**The pressure at which ScTaNb2Mn2 (Imm2) reaches a target lattice parameter b**

At which pressure does the lattice parameter b of ScTaNb2Mn2 (Imm2) come to 5.391 Å, within 0.010 Å? I answered this with calculations using PET-OMAD-S in UPET. Only 0, 5, 10 and 15 GPa can be used as settings.

Starting at 0 GPa, I obtain 5.534 Å. I found the value to be too high. As pressure usually shortens the lattice parameters, the next setting to try was 5 GPa, and it gave 5.464 Å. Drawing a straight line through the two most recent results puts the target at roughly 10.2 GPa. The nearest setting I can use is 10 GPa. It gives 5.385 Å. That is close enough to the target of 5.391 Å, and no further runs were needed.